Among 15 crystals of space group Pm, the aim is to find one with a Debye temperature of 620 K, within 10 K, by calculating the Debye temperature with PET-OMat-S in UPET 0.3.1 for one candidate after another.

Listed below is the volume per atom of each candidate, taken from earlier calculations.

<table>
<tr><th>candidate</th><th>volume per atom (Å³)</th></tr>
<tr><td>HfCoIr2Si4</td><td>14.6</td></tr>
<tr><td>Fe3Co2Ni6Pd</td><td>11.4</td></tr>
<tr><td>TiNiWMoGe8</td><td>16.3</td></tr>
<tr><td>Ga3In3SbAs2P3</td><td>26.1</td></tr>
<tr><td>AlGa2AsN2</td><td>15.6</td></tr>
<tr><td>Al6Sb5P</td><td>28.5</td></tr>
<tr><td>ZrTa3Si4</td><td>15.9</td></tr>
<tr><td>PdPt3Si3Ge</td><td>15.6</td></tr>
<tr><td>Ti3CrCN3</td><td>9.4</td></tr>
<tr><td>Cr3Ru3P2</td><td>12.8</td></tr>
<tr><td>CuAg5Sn2</td><td>18.7</td></tr>
<tr><td>YScAl2N4</td><td>13.5</td></tr>
<tr><td>Ta2CrMoP4</td><td>15.0</td></tr>
<tr><td>Fe3Co3Ni5Pt</td><td>11.5</td></tr>
<tr><td>TiTa2Nb3C6</td><td>11.2</td></tr>
</table>

Since earlier results for crystals of space group Pm show a larger volume per atom mostly going with a lower Debye temperature, the candidates are chosen accordingly. First comes AlGa2AsN2, with a Debye temperature of 417 K. That is too low, so a crystal with a smaller volume per atom comes next: Ti3CrCN3, whose volume per atom is 9.4 Å³. It gives 865 K. A straight line through the last two results puts the target at a volume per atom of about 12.8 Å³. Of those left, Cr3Ru3P2 comes nearest (12.8 Å³), and it gives 445 K. Linear estimation from the last two results suggests a volume per atom of about 11.4 Å³. Nearest among those left is Fe3Co2Ni6Pd, with 11.4 Å³, which gives 432 K. Contrary to the rule of thumb, Fe3Co2Ni6Pd moved the result away from the target. The volume per atom therefore does not decide everything, and the search continues. Next, because the value is too low, comes TiTa2Nb3C6, whose volume per atom of 11.2 Å³ is smaller. Its result is 627 K. The crystal thus meets the target within the tolerance, and the search ended.